The aim is to find the biaxial strain in the (0001) plane at which the minimum direct gap of MoS2 (P6_3/mmc) reaches 3.19 eV, within 0.02 eV. Calculations with PBE0 in PySCF are used to answer this. The calculations used crystal structures that had been relaxed beforehand with PBE+D3(BJ). At settings other than -1, 0, +1 and +2 %, no runs could be done.

We start at 0 %, which gives 3.06 eV. The value is too low. Since a single run does not show the direction, a second run follows at -1 %, giving 3.20 eV.

The difference from the target is within the tolerance, and the search was complete after two runs. Exactly 3.19 eV would lie at about -0.93 %, based on interpolation between the runs.